## Crystals that contain antimony screened for a target effective electron mass

Out of 12 crystals that contain antimony, one with an effective electron mass of 0.11 mₑ is wanted, within 0.02 mₑ. The effective electron mass of each candidate is calculated separately, with r2SCAN+rVV10 in VASP. Before these calculations, the structures were relaxed with r2SCAN+D3(BJ). From earlier calculations, the band gap is already known for each candidate. The values are as follows.

```
candidate           band gap (eV)
SbSI (Pnma)                   1.9
NaSbP2Se6 (C2)                1.4
Bi4Sb4Te5SeS6 (Pm)            0.7
BiSbTe2Se (P2_1/m)            0.3
Bi4Sb4TeSe5S6 (Pm)            0.3
Ge3Sb2O9 (P6_3/m)             3.5
BiSb3Te2Se4 (Cm)              0.6
AuSbP2Se6 (C2)                1.2
AgSbP2Se6 (C2)                1.2
Bi2Sb2TeSe2S3 (Pm)            0.5
SbSBr (Pnma)                  1.9
Bi5Sb3Se12 (Pm)               1.1
```

The selection is guided by a trend seen in earlier results for crystals that contain antimony: a larger band gap mostly comes with a larger effective electron mass.

The first candidate is SbSBr, and its effective electron mass comes out at 0.41 mₑ. This is too high, so the next candidate has a smaller band gap: Bi5Sb3Se12, whose band gap is 1.1 eV. It gives 0.36 mₑ. That is too high. A candidate with a smaller band gap is needed, so BiSbTe2Se (0.3 eV) comes next and gives 0.10 mₑ. This crystal meets the requirement, and the search ends here.